Density of RuO2 (rutile) as a function of share of Ru replaced by Ir

We search for the share of Ru replaced by Ir that brings the density of RuO2 (rutile) to 10.102 g/cm³ ± 0.200 g/cm³, using MACE-MPA-0 in MACE. Runs are restricted to 0, 25, 50, 75 and 100 %, with no intermediate settings possible.

At 50 %, the first calculation yields 8.974 g/cm³.

The value is below the target. To see the direction of change, the next run is at 100 %, which gives 11.171 g/cm³.

A straight line through the last two results puts the target near 76 %. We run the nearest available setting, 75 %, and get 10.085 g/cm³.

With the result this close to 10.102 g/cm³, within the tolerance, no further runs are needed. The search took three runs.

Below is a list of all runs, from first to last.

| share replaced (%) | density (g/cm³) |
|---|---|
| 50 | 8.974 |
| 100 | 11.171 |
| 75 | 10.085 |